We are given 11 crystals of space group Fm-3m that contain bromine. We look for one whose formation energy equals −1.8780 eV/atom to within 0.0300 eV/atom. Each candidate is calculated separately with PET-OMAD-S in UPET.

We already know the mean nearest-neighbour distance for every candidate from earlier calculations. They are collected in the following table.

| candidate | mean nearest-neighbour distance (Å) |
|---|---|
| K2SeBr6 | 2.81 |
| Ag2SnBr6 | 2.80 |
| Cs2CdPbBr6 | 3.01 |
| Cs3ScBr6 | 3.01 |
| Na6CdBr8 | 2.88 |
| Cs2SnBr6 | 2.89 |
| Cs2AgBiBr6 | 3.00 |
| Rb2SeBr6 | 2.82 |
| Cs2TeBr6 | 2.97 |
| Rb2SnBr6 | 2.87 |
| Cs3LaBr6 | 3.25 |

Earlier results give us a guide for crystals of space group Fm-3m that contain bromine. In them, the mean nearest-neighbour distance and the formation energy mostly move in opposite directions. So a larger mean nearest-neighbour distance points to a lower formation energy. Step 1: calculate Rb2SnBr6. The result is −1.3421 eV/atom. That value is too high. A larger mean nearest-neighbour distance should help, so we try Cs3ScBr6 (3.01 Å). The result is −1.8910 eV/atom. This lies within the tolerance. The search therefore stops at this crystal.